Goal: find the biaxial strain in the (11-20) plane at which the density of Si3N4 (P31c) equals 3.18 g/cm³ to within 0.01 g/cm³. Method: PBEsol calculations in Quantum ESPRESSO. The available settings are -1.5, 0, +1.5 and +3 %. Values between them cannot be run.

The first run, at 0 %, gives 3.16 g/cm³.

At this point the result is too low. It is known that stretching a crystal usually lowers its density. Applying this, the next setting is -1.5 %, and the run gives 3.22 g/cm³. The search ends without a match. The target of 3.18 g/cm³ lies between the results for the neighbouring settings -1.5 % and 0 %, but neither result is within the tolerance. The closer of the two is 0 %, with 3.16 g/cm³. A straight line between the two results reaches the target at about -0.5 %.